The task is to find, among 12 films with (110) faces, one whose ionisation energy is 7.731 eV, within 0.200 eV. Candidates are calculated one after another with HSE06@PBE in GPAW. The geometries were taken from an earlier relaxation with r2SCAN. From earlier calculations, the band gap of each candidate is already known:

| candidate | crystal structure | film | band gap (eV) |
|---|---|---|---|
| BSbO4(110) | I4_1/amd | 8.9 Å | 3.37 |
| Li2SiO3(110) | Cmc2_1 | 4.6 Å | 5.80 |
| Zn2CdS3(110) | Cmc2_1 | 5.8 Å | 3.39 |
| Cd3SeS2(110) | Cmc2_1 | 6.3 Å | 2.80 |
| MgSnAs2(110) | I-42d | 4.3 Å | 1.94 |
| Mg2SeS(110) | P4/mmm | 13.3 Å | 3.24 |
| C(110) | diamond | 7.5 Å, H-capped | 2.94 |
| NbN(110) | I4_1md | 17.5 Å | 0.77 |
| SrCl2(110) | fluorite | 7.3 Å | 5.59 |
| GaP(110) | zinc blende | 5.8 Å | 1.10 |
| CaC2(110) | I4/mmm | 13.5 Å | 2.76 |
| ZnS(110) | zinc blende | 7.6 Å | 3.63 |

For films with (110) faces, earlier results show that the ionisation energy is mostly higher where the band gap is larger. We let this guide the search.

First up is Zn2CdS3(110), which gives 6.806 eV.

Because the result is too low, ZnS(110) is calculated next. Its band gap of 3.63 eV is larger, and it yields 6.892 eV.

The result is below the target, which points to a crystal with a larger band gap. For SrCl2(110), with a band gap of 5.59 eV, the value obtained is 6.953 eV.

That's too low, so next is a crystal with a larger band gap: Li2SiO3(110), at 5.80 eV. It gives 7.818 eV.

This crystal meets the target, and the search ends after four runs.